Among 13 crystals of space group R-3m that contain phosphorus, one with a formation energy of -0.3316 eV/atom, within 0.0800 eV/atom, is to be found. Candidates are calculated one by one with r2SCAN in the unnamed code. We already know the mean atomic mass of all candidates:

\begin{tabular}{lr}
\hline
candidate & mean atomic mass (u) \\
\hline
InBP2 & 46.9 \\
Sr3P2O8 & 34.8 \\
LaY4P5 & 64.9 \\
Cd6As3P & 93.0 \\
CsCd4P3 & 84.4 \\
AlInP2 & 50.9 \\
KCd4P3 & 72.7 \\
K4PI & 52.4 \\
K4PCl & 37.1 \\
Ga2SbP & 73.0 \\
K4PBr & 44.5 \\
Mg2Ni3P & 42.6 \\
Al2BiP & 73.5 \\
\hline
\end{tabular}

We can be guided by a trend seen before in crystals of space group R-3m that contain phosphorus: those with a higher mean atomic mass mostly have a higher formation energy.

For the first candidate, Sr3P2O8, we obtain a formation energy of -3.1672 eV/atom. The result is below the target. The next candidate should have a higher mean atomic mass, so we take Cd6As3P (93.0 u) and obtain 0.0065 eV/atom. Drawing a straight line through the last two points, we expect the target near a mean atomic mass of 86.8 u. The closest remaining candidate is CsCd4P3, at 84.4 u, which yields -0.2981 eV/atom. We have found the crystal we were looking for, which ends the search.